### Finding the share of Zn replaced by Mg that gives Zn2TeSe (I-42d) the wanted formation energy

At what share of Zn replaced by Mg does the formation energy of Zn2TeSe (I-42d) come to -1.1056 eV/atom, within 0.0300 eV/atom? This is settled by calculations with the unnamed code using r2SCAN. Only the settings 0, 25, 50, 75 and 100 % are accessible to the calculations, which restricts the comparison to these points.

Starting at 25 %, one obtains -0.8208 eV/atom. This value is too high, and since a single run cannot show which direction to take, a second run is made at 50 %, giving -0.9600 eV/atom.

On a linear estimate the target lies at about 76 %, and at 75 %, the nearest setting available, one obtains -1.1019 eV/atom. The result is therefore close enough to the target, and the search concluded after three runs.